## Target substitution energy across arsenic-doped crystals

One at a time, 15 arsenic-doped crystals are calculated with r2SCAN+D3(BJ) in the unnamed plane-wave code until one reaches a substitution energy of 8.2 eV, within 0.3 eV.

For each candidate, the change in volume per atom from earlier calculations is as follows:

| candidate | crystal structure | defect | change in volume (%) |
|---|---|---|---|
| Li2O | antifluorite | As-doped, cell of 48 atoms | 7.34 |
| Ge3Sn | Pmn2_1 | As-doped, cell of 32 atoms | -0.70 |
| MoSeS | P-6m2 | As-doped, cell of 24 atoms | -0.37 |
| Se | P3_121 | As-doped, cell of 27 atoms | -3.17 |
| TiPdMoS6 | Cm | As-doped, cell of 27 atoms | 1.03 |
| TiTaMo2S8 | Pmm2 | As-doped, cell of 48 atoms | 0.24 |
| Zr3PtTe4S4 | Pm | As-doped, cell of 24 atoms | -0.39 |
| Pt2Sn3S10 | C2/m | As-doped, cell of 45 atoms | -0.61 |
| NbW2MoS8 | Pmm2 | As-doped, cell of 48 atoms | 0.16 |
| Ga3Se2S | P3m1 | As-doped, cell of 36 atoms | -0.83 |
| BiSbTeSe2 | R3m | As-doped, cell of 35 atoms | -1.60 |
| HfNb3O6 | R-3 | As-doped, cell of 40 atoms | 2.13 |
| Bi2Te3 | R-3m | As-doped, cell of 35 atoms | -2.11 |
| In2SeS | R3m | As-doped, cell of 32 atoms | 0.22 |
| CsAgC2 | P4_2/mmc | As-doped, cell of 32 atoms | -0.22 |

Among arsenic-doped crystals, earlier results link a larger change in volume per atom to a higher substitution energy in most cases. The search uses this. Candidate one is As-doped TiTaMo2S8, at 2.2 eV. Too low, so the search moves to a larger change in volume per atom and takes As-doped Li2O (7.34 %), which yields 8.4 eV. That matches the target of 8.2 eV, so this is the crystal sought. The search ends after two runs.